A crystal with a target gap between filled and empty levels among point defects in crystals that contain oxygen

Here the goal is a gap between filled and empty levels of 0.5 eV, to within 0.1 eV, among 9 point defects in crystals that contain oxygen. I did the calculations one by one with PBEsol in Quantum ESPRESSO.

For each candidate, the change in volume per atom is known from earlier calculations and is shown below.

```
candidate	crystal structure	defect	change in volume (%)
SnO2	P4_2/mnm	P-doped, cell of 24 atoms	6.229
CsCuO	Cmcm	12.5% F	0.220
RbNaH2O2	Pm	Ag-doped, cell of 36 atoms	-5.245
MgO	rock salt	Pd-doped, cell of 54 atoms	1.043
HfWO5	Cc	Nb-doped, cell of 28 atoms	0.347
Ba3SrNb2O9	P-3m1	Ca-doped, cell of 30 atoms	-1.110
Ba2LaRuO6	R-3	25% Ir	0.129
Ti3GeO8	C222	4.17% N	0.380
LiTaO3	R3c	Re-doped, cell of 40 atoms	-0.502
```

For point defects in crystals that contain oxygen, earlier results show that those with a larger change in volume per atom mostly have a smaller gap between filled and empty levels, so I used that to guide the choice.

The first run, on P-doped SnO2, gives 0.0 eV.

To bring the value up, Ti3GeO8 with 4.17% N is chosen for its smaller change in volume per atom (0.380 %). Result: 0.5 eV.

That matches 0.5 eV, so this is the crystal I was after, found in two runs.